Screening crystals of space group I4_1/amd for a specified density

Which of these 13 crystals of space group I4_1/amd reaches a density of 15.99 g/cm³, within 0.30 g/cm³? Candidates are calculated singly with PET-OMAD-S in UPET. Each candidate's mean atomic mass is available from the start:

```
candidate,mean atomic mass (u)
YVO4,33.97
LaAl2,64.29
HfGa2,105.98
GeO2,34.88
LiNiO2,24.41
CuPt,129.31
LuAsO4,52.31
SnO2,50.24
TiNbN2,42.20
ScAlN2,24.99
TiAl2,33.94
SiO2,20.03
BaSrAg4As4,95.61
```

For crystals of space group I4_1/amd, earlier results show that those with a higher mean atomic mass mostly have a higher density, so the choice follows mean atomic mass. The search begins with ScAlN2, giving 4.20 g/cm³. This is too low, so a crystal with a higher mean atomic mass comes next: HfGa2, with a mean atomic mass of 105.98 u. It gives 10.38 g/cm³. To bring the value up, we choose a higher mean atomic mass. CuPt has 129.31 u and gives 16.07 g/cm³. The search ends here: this crystal is the one sought, after three runs.